The aim was to find the biaxial strain in the (001) plane at which the minimum direct gap of ZrHfGe2O8 (I-4) reached 4.118 eV, within 0.030 eV. This was done with PBE calculations in CP2K 2026.2. Only the settings -2.25, -1.5, -0.75 and 0 % were available for the runs.

The first run, at -1.5 %, gave 4.164 eV. Too high a value had been obtained, and with only one run the direction was unclear. At -2.25 %, the second run gave 4.277 eV. That step moved away from the target, and a run on the other side, at -0.75 %, gave 4.033 eV. No setting met the tolerance. The neighbouring settings -1.5 % and -0.75 % bracketed the target of 4.118 eV, and the nearer result came from -1.5 %, at 4.164 eV. Linear interpolation between them placed the target at about -1.24 %.